Choosing among crystals that contain tantalum to match a set linear thermal expansion coefficient at 300 K

Using PET-OMAD-S in UPET, we look through 12 crystals that contain tantalum one by one for a linear thermal expansion coefficient at 300 K of 8.05 ×10⁻⁶/K, within 0.20 ×10⁻⁶/K. Earlier calculations give the following shear moduli for the candidates.

```
candidate         shear modulus (GPa)
TaVN2 (P-6m2)                     215
YTaS4 (P2/c)                       30
TiTaN2 (P-3m1)                    166
YTaSe4 (P2/c)                      23
TiTa3C4 (P4/mmm)                  167
Ta4As3P (C2)                       95
TaNb (CsCl type)                   20
ZrTaN2 (P-3m1)                    164
Ta2NbB6 (R-3m)                    186
TaPt (P4/mmm)                     121
LiTaO3 (R3c)                       89
YTaO4 (P2/c)                       71
```

For crystals that contain tantalum, previous results suggest that the linear thermal expansion coefficient at 300 K is usually smaller when the shear modulus is higher. This steers the search.

The first candidate is YTaS4, and its linear thermal expansion coefficient at 300 K comes out as 8.84 ×10⁻⁶/K. Too high, then, so we look for a higher shear modulus and pick YTaO4 (71 GPa). The result is 8.14 ×10⁻⁶/K. That makes this the crystal we were after, and the search is complete.